This search went through 11 crystals of four elements to find one with a shear modulus of 95.75 GPa, within 4.00 GPa, with the shear modulus obtained for each candidate in turn from PET-OMat-S calculations in UPET.

Before the search began, we collected the mean nearest-neighbour distance of each candidate from earlier calculations, as shown in the table.

| candidate | structure | mean nearest-neighbour distance (Å) |
|---|---|---|
| ZrNbW2Si4 | Pm | 2.5483 |
| SnPb4TeSe4 | R3m | 3.0906 |
| Pd3W3Si2Ge | P-6 | 2.4749 |
| CdGePN | P3m1 | 2.0734 |
| TiTaNb2N4 | P4/mmm | 2.1688 |
| TaNbSbAs | Pc | 2.6854 |
| ZrHf2VO8 | Cmmm | 2.0273 |
| Hf2Nb2VN5 | I4/mmm | 2.1521 |
| Co2Cu2SbAs | P4mm | 2.4717 |
| CdAg2SnSe4 | Aem2 | 2.6032 |
| ZrHfAl4C5 | R3m | 2.0904 |

Among crystals of four elements, earlier results indicated that the shear modulus was mostly lower where the mean nearest-neighbour distance was larger. The search was guided by this.

The search began with Hf2Nb2VN5. Its shear modulus was calculated as 124.39 GPa.

That was too high, so a crystal with a larger mean nearest-neighbour distance came next: Co2Cu2SbAs, whose mean nearest-neighbour distance was 2.4717 Å. It gave 37.99 GPa.

From the last two results, a linear estimate pointed to a mean nearest-neighbour distance of about 2.2580 Å. Among the remaining candidates, TiTaNb2N4 was closest, with 2.1688 Å, and its result was 97.46 GPa.

That result matched 95.75 GPa within the tolerance, so the search stopped after three runs.